# The minimum direct gap of crystals that contain selenium: a search for a target value

Here we search among crystals. There are 10 crystals that contain selenium to choose from. We want a minimum direct gap of 2.35 eV (within 0.04 eV). Each calculation uses GPAW with r2SCAN+D3(BJ) and covers one candidate. The crystal structures were relaxed beforehand, with PBEsol. The table below lists the mean atomic mass of each candidate. These values are already known.

| candidate | structure | mean atomic mass (u) |
|---|---|---|
| MgCdSe2 | P3m1 | 74 |
| Ga4SeS3 | Pm | 57 |
| Cd5TeSe4 | Imm2 | 101 |
| NaBiSe2 | R3m | 97 |
| Cd2HgSeS2 | P3m1 | 95 |
| ZnCdSeS | P3m1 | 72 |
| ZnSe | zinc blende | 72 |
| ZnCdTeSe | P3m1 | 96 |
| Mg2HgSeS2 | P3m1 | 65 |
| Zn3Cd3Se5S | P3m1 | 80 |

For crystals that contain selenium, past results show a trend. When the mean atomic mass is higher, the minimum direct gap is mostly smaller. We let this guide the search.

1. Our first calculation is for Cd2HgSeS2. It gives 0.62 eV.
2. With the result below the target, the search moved to Ga4SeS3, whose mean atomic mass is lower at 57 u, and obtained 2.37 eV.

This crystal is the one we were looking for.